Searching crystals of space group I-4m2 for a chosen transverse speed of sound

Among 11 crystals of space group I-4m2, we looked for one with a transverse speed of sound of 2.98 km/s, allowing 0.07 km/s, and evaluated the candidates one by one with SevenNet-0 in SevenNet. From earlier calculations, the candidates have the following values of mean nearest-neighbour distance.

| candidate | mean nearest-neighbour distance (Å) |
|---|---|
| Li2ScInO4 | 2.1467 |
| Al2CuPSe2 | 2.4053 |
| LiHfFeO4 | 2.0604 |
| In3Sb2P | 2.7443 |
| Cd5TeSe2S2 | 2.6481 |
| MgZn4O5 | 2.0005 |
| AlGa2PN2 | 2.0421 |
| AlGa2P3 | 2.3830 |
| In2CuPSe2 | 2.5121 |
| LuTaSiGeO8 | 1.7790 |
| Ga2CuPSe2 | 2.4045 |

Earlier results for crystals of space group I-4m2 show that those with a larger mean nearest-neighbour distance mostly have a lower transverse speed of sound, which guides the choice among these candidates.

For AlGa2PN2, the first candidate, the transverse speed of sound is 3.16 km/s.

The result exceeds the target, so the next choice was LiHfFeO4, with its larger mean nearest-neighbour distance of 2.0604 Å. It gives 3.00 km/s.

The target, 2.98 km/s, is thus matched within the tolerance, and the search ends with this crystal after two runs.